Sought: the pressure at which MgSnO3 (R-3) has a minimum direct gap of 3.23 eV, within 0.02 eV. Calculations with PBEsol in the unnamed code. Only the settings -2, -1, 0, 0.3, 0.7, 1.5, 3, 5, 7.5 and 10 GPa are available for runs.

At 0 GPa the value is 2.94 eV. The value is too low, and the direction is not yet known. A second run at 0.3 GPa gives 2.95 eV. A straight line through the last two results points to about 8.70 GPa. The nearest setting, 7.5 GPa, gives 3.17 eV. A straight line through the last two runs reaches the target at about 9.46 GPa. The nearest available setting, 10 GPa, gives 3.24 eV. With 3.24 eV at 10 GPa, the target of 3.23 eV is met after four runs.